Among 12 films that contain silicon, which one has a work function of 4.86 eV, within 0.05 eV? PBE calculations in VASP are run for one candidate at a time.

From earlier calculations, the candidates have the following values of mean nearest-neighbour distance.

```
candidate          crystal structure                    film  mean nearest-neighbour distance (Å)
ZrTaSi4(001)                       –  9 Å, Zr at the surface                                 2.58
ZrTiPt2Si2(100)               Pmn2_1                   3.9 Å                                 2.55
Nb2SiN3(10-10)                 P-3m1                   7.4 Å                                 1.92
NiPdSiGe(100)                 Pmn2_1                   5.0 Å                                 2.34
ZrSi(010)                       Pnma                   5.7 Å                                 2.55
Pt2Si(100)                    I4/mmm                   6.0 Å                                 2.44
Pd2Ir2SiGe(11-20)               P3m1                   6.2 Å                                 2.43
Ti2Si3Ge(100)                     C2                   8.5 Å                                 2.56
CoNi3Si4(100)                      –  8 Å, Si at the surface                                 2.29
WSi2(110)                     I4/mmm                   6.9 Å                                 2.54
ZrSi2(001)                      Cmcm                   5.5 Å                                 2.54
Si2Ge3Pb(100)                  I-4m2                   4.1 Å                                 2.55
```

For films that contain silicon, earlier results indicate that the work function is mostly smaller where the mean nearest-neighbour distance is larger. The search uses this to decide which candidate to try. WSi2(110) is calculated first. It gives 4.33 eV. Below the target. A smaller mean nearest-neighbour distance is needed, so NiPdSiGe(100) comes next, with 2.34 Å. Its result is 4.46 eV. Too low, so the search moves to a smaller mean nearest-neighbour distance. CoNi3Si4(100) has 2.29 Å and gives 5.02 eV. Status: no match. Expected mean nearest-neighbour distance range: 2.29 Å to 2.34 Å, from the results so far and the search rule. Untried candidates in this range: none. Closest result: CoNi3Si4(100), with 5.02 eV.